At what pressure does the band gap of Si5GeN8 (R-3m) come to 2.453 eV? A result within 0.008 eV is accepted, and each run is made with PBE in CP2K. The calculations were performed on structures previously relaxed with PBEsol. Calculations can be carried out at the following settings only: 0, 3, 6, 9 and 12 GPa.

A starting value of 2.495 eV is obtained at 3 GPa. This is too high, and from a single run the direction of the next step cannot be known. A second run is therefore made at 0 GPa, giving 2.451 eV.

This is within the tolerance, and the search is ended. If the results are interpolated, exactly 2.453 eV is expected at about 0.14 GPa.